This search looks for the biaxial strain in its plane that brings the film height of ZrPtSe3S (single layer) to 3.43 Å, with a tolerance of 0.01 Å, using GFN1-xTB calculations run in tblite 0.8.0. The calculations are restricted to the following settings: -1.5, -0.75, 0, +0.75 and +1.5 %.

A first calculation at 0 % gives a value of 3.33 Å. Because the value lies below the target and the direction is not yet known, we add a run at −1.5 %. It yields 3.43 Å. This is within the tolerance of the target, so the search ends here.